Using the unnamed code with PBE+D3(BJ), we vary the biaxial strain in the (0001) plane for WTeSe (P6_3mc) until its density comes to 9.969 g/cm³, within 0.020 g/cm³. The available runs cover -2.25, -1.5, -0.75 and 0 % and no other settings.

Starting from 0 %, the calculation returns 9.858 g/cm³. The current result is too low, and stretching a crystal usually lowers its density. The search accordingly continues with −1.5 % and obtains 10.098 g/cm³. A linear estimate from the last two runs puts the target near −0.69 %. We run at −0.75 %, the closest available setting, and obtain 9.977 g/cm³. That meets the target of 9.969 g/cm³ within the tolerance. The search ends after three runs.